For ZnGaInTe4 (I-4), the biaxial strain in the (001) plane giving a volume per atom of 32.51 Å³ within 0.20 Å³ is searched for, using PET-OMat-S as implemented in UPET 0.3.1. The settings considered here are restricted to -3, -1.5, 0, +1.5 and +3 %.

A first calculation at 0 % gives 33.35 Å³. It is known that stretching a crystal usually gives it more volume. With the current value too high, the calculation was therefore repeated at -3 %, which yielded 31.82 Å³. From a straight line through the two most recent results, the target is expected at about -1.6 %. The run is made at -1.5 %, the nearest available setting, and gives 32.56 Å³. With this value, the target of 32.51 Å³ is met within the tolerance, so the search was ended after three runs.